At what biaxial strain in the (0001) plane does Ru6SiGe2 (P-6) have a mean nearest-neighbour distance of 2.379 Å, within 0.002 Å? This is determined by calculation, using LDA in SIESTA. Runs are limited to -1, -0.5, 0, +0.5 and +1 %, and no intermediate settings are available.

The initial run was made at 0 % and gave 2.397 Å. It is known that stretching a crystal usually moves its atoms apart. As the present value is too high, the next run uses −1 %, which returns 2.378 Å. The search is complete after two runs: −1 %, with a value of 2.378 Å. Interpolation between the runs suggests that 2.379 Å exactly corresponds to about −0.947 %.